This section describes a search among 9 crystals of space group R3m that contain silicon for an elastic constant C13 of 131.4 GPa (tolerance 3.0 GPa). Candidates were calculated sequentially with PET-OMat-S in UPET. Earlier calculations provide the formation energy for every candidate. These values are collected in the following table.

| candidate | formation energy (eV/atom) |
|---|---|
| Co2IrRuSi8 | −0.406 |
| Si6SnC7 | −0.028 |
| Si5Sn3 | 0.162 |
| LiFe3Co3Si2Ge2 | −0.273 |
| Co3Si2SeS | −0.206 |
| Si6SnC | 0.261 |
| HfSi3Ge2C2 | 0.112 |
| LiFe3Co3Si4 | −0.383 |
| TiCoPd3Si10 | −0.278 |

Earlier results for crystals of space group R3m that contain silicon show that those with a higher formation energy mostly have a lower elastic constant C13, and this trend was used to guide the choice of candidates. Starting with Co3Si2SeS, the calculated elastic constant C13 is 87.1 GPa. Being below the target, this result points to a lower formation energy. Co2IrRuSi8, with −0.406 eV/atom, was therefore calculated next and gives 132.0 GPa. Its value matches the target of 131.4 GPa within the tolerance, so this is the crystal being looked for.